# Target lattice parameter b of Cs2CdSnBr5Cl (Amm2): determination of the pressure

At which pressure does the lattice parameter b of Cs2CdSnBr5Cl (Amm2) reach 10.9719 Å, within 0.0300 Å? Calculations with PBEsol in VASP 6.6.1 answer this. Settings other than 0, 2, 4 and 6 GPa are not available.

At 0 GPa, the first result is 11.2162 Å. So far the value is too high, and pressure usually shortens the lattice parameters. This points to 2 GPa, which gives 10.9787 Å. The result is within the tolerance, so the search stops here, after two runs.